Which of 16 crystals of space group P-3m1 has a volume per atom of 8.5 Å³, within 0.8 Å³? We calculate the volume per atom with PBEsol in VASP, one candidate at a time. For every candidate, the mean atomic mass is known in advance. Here are the values:

| candidate | mean atomic mass (u) |
|---|---|
| Rb2Al2Sb2O7 | 44.6 |
| Hf2VC3 | 74.0 |
| LiCuB2C2 | 19.4 |
| Cs2MgHfBr6 | 94.8 |
| SrCaCd4Sb4 | 106.4 |
| TiNb2O6 | 36.6 |
| Ba3HfSn2O9 | 64.8 |
| VFe2N3 | 34.1 |
| HfWN2 | 97.6 |
| CrNiP2 | 43.2 |
| LaSc2BiO6 | 53.4 |
| Ba2MgS3 | 65.9 |
| TiNb2Ru3 | 89.5 |
| SrMg2N2 | 32.8 |
| Ca3Cd2Hg | 90.9 |
| Na2ZnGeO4 | 31.0 |

For crystals of space group P-3m1, a higher mean atomic mass mostly goes with a larger volume per atom, according to earlier results. This helps us decide which candidate to try. Our first run is for Hf2VC3, which gives 11.0 Å³. That is too high, so the next candidate should have a lower mean atomic mass: Ba2MgS3, with 65.9 u. It gives 26.4 Å³. With Ba2MgS3, the result moved the wrong way. The rule of thumb does not always hold, so other things besides the mean atomic mass matter. The search continues. Since we are above the target, we move to a lower mean atomic mass and try LiCuB2C2, with a mean atomic mass of 19.4 u. This gives 7.7 Å³. We are within the tolerance now, so the search stops here with this crystal after three runs.